Question: which of the 15 films that contain mercury has a band gap of 0.96 eV, within 0.07 eV? The band gap is calculated with PBEsol in the unnamed code, one candidate at a time. Mean nearest-neighbour distance of the candidates, from earlier calculations:

```
candidate             crystal structure                     film  mean nearest-neighbour distance (Å)
Al21Ag5Hg2(11-20)                     –  10 Å, Hg at the surface                               2.7374
HgP4(010)                        P2_1/c                   13.0 Å                               2.2633
Mg3Cu20Hg2P10(001)                    –   9 Å, Hg at the surface                               2.2974
ThHg2(11-20)                          –   7 Å, Hg at the surface                               3.0276
HgSO4(100)                       Pmn2_1                    6.6 Å                               1.6050
CdHg4Te4Se(11-20)                   R3m                    6.8 Å                               2.7237
Mg2Zn2HgSe5(100)                  I-4m2                    4.1 Å                               2.4334
Zn2CdHg3Se3S3(10-10)               P31m                   12.4 Å                               2.4069
CdHgTeS(11-20)                      R3m                    8.7 Å                               2.5512
MgZnHgTe3(100)                     Imm2                    4.5 Å                               2.6551
KHgAs(11-20)                   P6_3/mmc                    6.8 Å                               2.7939
Hg5Ge3Sn2S5(11-20)                    –   9 Å, Sn at the surface                               2.5261
Zn2Cd2HgS5(11-20)                   R3m                    8.0 Å                               2.3715
Zn3Hg3Te2Se4(100)                     –  11 Å, Te at the surface                               2.5010
HgSnPb2(010)                         Cm                    3.4 Å                               2.9966
```

In earlier results for films that contain mercury, the band gap is mostly smaller where the mean nearest-neighbour distance is larger. This is used to select among the candidates.

For ThHg2(11-20), the first candidate, the band gap is 0.00 eV. Too low. Next candidate, smaller in mean nearest-neighbour distance: CdHgTeS(11-20) (2.5512 Å), with 0.92 eV. This crystal is the one sought, and the search ends.